Identifying a crystal with a prescribed minimum direct gap among crystals that contain tellurium

To find a crystal among 11 crystals that contain tellurium whose minimum direct gap equals 1.139 eV within 0.030 eV, we calculated the minimum direct gap candidate by candidate using PBEsol in VASP 6.6.1.

The mean atomic mass of each candidate is already known and is listed in the following table.

```
candidate           mean atomic mass (u)
BaSrGa4Te8 (C2)                   108.90
Mg5TeSe2S2 (R3m)                   47.12
Mg3Hg3Te5Se (P3m1)                115.97
AlCuTe2 (I-42d)                    86.43
ScGe2SbTe5 (Cm)                   105.55
WMo2TeO12 (Cm)                     43.46
Cd2Pb2TeS3 (R3m)                  107.88
Be2HgTe2Se (Imm2)                  92.13
Zn4TeS3 (P-4m2)                    60.66
Mg2Zn2CdTe5 (Imm2)                 92.98
Mg6Te5Se (P3m1)                    71.90
```

Since earlier results for crystals that contain tellurium show that a smaller minimum direct gap is mostly found where the mean atomic mass is higher, the search was directed accordingly.

The search started with Be2HgTe2Se, whose minimum direct gap comes out as 0.944 eV. As the value lies below the target, the search continued with AlCuTe2, which has a lower mean atomic mass of 86.43 u and gives 1.146 eV. This crystal is therefore the one sought, and the search ended after two runs.